Using MACE-MPA-0 in MACE 0.3.16, I searched for the share of N replaced by P at which BN (single layer) has a mean nearest-neighbour distance of 1.49 Å, to within 0.02 Å. The available runs cover 0, 25, 50, 75 and 100 % and nothing in between.

Starting at 0 %, I obtain 1.44 Å. My first run used a setting at one end of the available range, and the value came out too low. That left only the settings on one side. I ran 50 % next, and it gave 1.54 Å. Drawing a straight line through the last two results puts the target at about 25 %. At 25 %, the nearest setting I can use, the result is 1.50 Å. This lies close enough to the target of 1.49 Å, and I stopped after three runs.